Which of these 13 films that contain antimony comes to an electron affinity of 3.76 eV within 0.09 eV? Candidates are taken one at a time, with PBEsol calculations in VASP.

Earlier calculations give the following values of mean nearest-neighbour distance for the candidates.

```
candidate	crystal structure	film	mean nearest-neighbour distance (Å)
Ga3In2SbAs4(11-20)	R3m	4.2 Å	2.4679
Ga4Sb2AsP(010)	Cm	10.3 Å	2.4421
Al3In2SbAs4(11-20)	R3m	6.3 Å	2.5047
Ga2SbP(11-20)	P3m1	6.1 Å	2.4087
Ga3Sb2P(010)	Imm2	12.5 Å	2.4520
CaMg2Sb2(0001)	P-3m1	7.5 Å	2.8559
AlGa3Sb4(010)	Cm	8.7 Å	2.6448
Al3Ga2Sb5(11-20)	R3m	8.7 Å	2.6523
Al2Ga3Sb2As3(11-20)	R3m	8.3 Å	2.4858
Na3Sb(10-11)	P6_3/mmc	8.3 Å	3.1261
RuSbTe(001)	P2_1/c	6.1 Å	2.5295
AlGa2Sb2As(11-20)	P3m1	8.5 Å	2.5465
NaSbTe2(11-20)	R-3m	8.7 Å	2.9005
```

Previous results suggest that, for films that contain antimony, the electron affinity is mostly smaller where the mean nearest-neighbour distance is larger. Candidates are picked with this in mind.

1. Starting with Ga4Sb2AsP(010): 4.19 eV.
2. That is too high, so a crystal with a larger mean nearest-neighbour distance is next: AlGa2Sb2As(11-20), whose mean nearest-neighbour distance is 2.5465 Å. It gives 4.10 eV.
3. A straight line through the last two results puts the target at a mean nearest-neighbour distance of about 2.9409 Å. Of those left, NaSbTe2(11-20) (2.9005 Å) is nearest, and it gives 3.74 eV.

That matches the target of 3.76 eV. Search closed after three runs.